Find the biaxial strain in the (111) plane for which the mean nearest-neighbour distance of Ba2ZrPbO6 (Fm-3m) equals 2.2518 Å, within 0.0020 Å. The calculations use PBEsol and run in VASP. The allowed settings are -2, -1, 0, +1 and +2 %. We cannot run a calculation at any other setting.

Start with 0 %. The calculation returns 2.2625 Å. We have a value that is too high. It is known that stretching a crystal usually moves its atoms apart. This points to -2 % as the next setting. That run gives 2.2391 Å. Draw a straight line through the last two results. It meets the target near -0.9 %. We run at -1 %, the closest setting. The result is 2.2506 Å. This value is close enough to the target of 2.2518 Å. The search stops here.

For reference, the runs are listed below in the order in which they were made.

```json
[
  {"strain (%)": 0, "mean nearest-neighbour distance (Å)": 2.2625},
  {"strain (%)": -2, "mean nearest-neighbour distance (Å)": 2.2391},
  {"strain (%)": -1, "mean nearest-neighbour distance (Å)": 2.2506}
]
```